## Search over biaxial strain in the (001) plane for a set volume per atom of Al8Cu3Ir (C222)

Question: at which biaxial strain in the (001) plane does the volume per atom of Al8Cu3Ir (C222) reach 14.98 Å³, within 0.02 Å³? Calculations with r2SCAN in GPAW 26.7.0 are used to find out. We can set up runs at 0, +1, +2 and +3 % and at no other setting.

Starting at +2 %, the calculation gives 15.14 Å³. Stretching a crystal usually gives it more volume. With the value too high, that points to 0 % as the next setting. Result: 14.84 Å³. Straight-line estimate: +0.9 %. The run at +1 %, nearest to it, yields 14.99 Å³. That is within the tolerance of the target, so the search stops here.